Which of 13 films that contain tin had a surface energy of 0.46 J/m², within 0.04 J/m²? The surface energy was calculated for one candidate at a time with PBEsol in VASP. The table below shows the mean nearest-neighbour distance for every candidate, taken from earlier calculations.

| candidate | crystal structure | film | mean nearest-neighbour distance (Å) |
|---|---|---|---|
| Si4SnC(100) | Imm2 | 7.1 Å | 2.15 |
| Mg2Sn(111) | antifluorite | 11.7 Å | 2.87 |
| InAgSn(11-20) | P3m1 | 5.2 Å | 2.82 |
| Sc2Ni2SnTe(11-20) | R3m | 4.3 Å | 2.42 |
| AuSn(10-10) | NiAs type | 11.3 Å | 2.79 |
| Sn4PbTe4Se(100) | I4/mmm | 6.6 Å | 2.96 |
| SrSnP(100) | P4/nmm | 8.6 Å | 2.62 |
| AuPd2Sn2(11-20) | P3m1 | 4.4 Å | 2.72 |
| SnO2(001) | Fd-3m | 9.0 Å | 2.08 |
| SnP(110) | I4mm | 5.4 Å | 2.64 |
| Sn3Te2Se(11-20) | P-3m1 | 4.4 Å | 2.83 |
| SnF2(001) | P4_12_12 | 6.1 Å | 2.17 |
| SiSnC(11-20) | P3m1 | 5.5 Å | 1.99 |

Earlier results for films that contain tin showed that those with a larger mean nearest-neighbour distance mostly had a lower surface energy, and this guided the choice. AuPd2Sn2(11-20) was calculated first. Its surface energy came to 0.90 J/m². With the result too high, the next pick was Sn4PbTe4Se(100), whose mean nearest-neighbour distance was larger at 2.96 Å. It gave 0.49 J/m². That was close enough to 0.46 J/m², so this crystal was the one the search had been looking for. It took two runs.